**Finding the share of Cd replaced by Zn that gives CdSe (zinc blende) a chosen density**

In this example, the question is at which share of Cd replaced by Zn the density of CdSe (zinc blende) reaches 5.14 g/cm³, within 0.02 g/cm³. To answer it, we run calculations with PBE in GPAW 26.7.0. Before you choose, check which settings are available. The calculations exist only for 0, 25, 50, 75 and 100 %.

Our first try is at 100 %, and it gives 5.10 g/cm³.
At this point the search has one direction open: the first run used an end setting and its value was too low. So 50 % is next, and it gives 5.28 g/cm³.
The target lies between the results at 50 % and 100 %, so the next run is at 75 %, between the two. It gives 5.20 g/cm³.
Since 75 % and 100 % are neighbouring settings and their results lie on opposite sides of 5.14 g/cm³, there is nothing in between to try, and neither result is within the tolerance. The best we can report is 100 %, with 5.10 g/cm³. Linear interpolation between the two gives about 90 % as the point where the target would be reached.